We want to find the pressure at which In4Sb3As (P-4m2) has a mean nearest-neighbour distance of 2.79 Å, to within 0.01 Å, using PBE in VASP 6.6.1. Because runs can only be done at 0, 1, 2 and 3 GPa, the question has to be settled at one of these settings.

The first run, at 0 GPa, gives 2.81 Å. Our current value is too high. Physics points the way here: pressure usually brings the atoms closer together. Following that, we moved to 1 GPa and obtained 2.79 Å. The result is within the tolerance, which completes the search after two runs.